**On the share of Al replaced by Ga at which Al3SbAs2 (Imm2) attains a set volume per atom**

The share of Al replaced by Ga is to be found at which Al3SbAs2 (Imm2) has a volume per atom of 25.781 Å³, within 0.008 Å³. Calculations are done with PET-OMat-S in UPET 0.3.1. The available settings are limited to 0, 16.7, 50, 83.3 and 100 %.

A first run at 83.3 % gives 25.734 Å³. This is too low. With one run, the direction is not yet known, so a second run is made at 100 %, giving 25.781 Å³. At 100 % the result, 25.781 Å³, meets the target. The search stops here.